# Finding a crystal with a given Debye temperature among crystals of space group C222

Here is our question. Which of 8 crystals of space group C222 has a Debye temperature of 299 K, within 7 K? We calculate the Debye temperature for one candidate at a time, using MACE-MPA-0+D3(BJ) in MACE 0.3.16. We already know the volume per atom for every candidate from earlier calculations. Here they are.

```
candidate    volume per atom (Å³)
AlGa5As6                    22.84
Zn3SeS2                     18.66
AlGa3In2As6                 24.76
Zr2HfSnO8                   14.41
AlGa5Sb6                    28.73
W2MoSi6                     13.10
Zr2HfSiO8                   12.89
Al2InAs3                    24.49
```

Earlier work on crystals of space group C222 gives us a hint. If the volume per atom is larger, the Debye temperature is mostly lower. We follow this hint when choosing.

First we calculate AlGa3In2As6. The result is 260 K. The result is below what we want. We turn to AlGa5As6, which has a smaller volume per atom of 22.84 Å³. Its calculation gives 316 K. A linear estimate from the last two results places the target near a volume per atom of 23.42 Å³. The closest remaining candidate is Al2InAs3, at 24.49 Å³, giving 291 K. This search ends without finding the wanted crystal. The results so far narrow the volume per atom down to a range. The search rule narrows it in the same way. That range runs from 22.84 Å³ to 24.49 Å³. No untried candidate has a volume per atom inside it. The closest we came was Al2InAs3, at 291 K.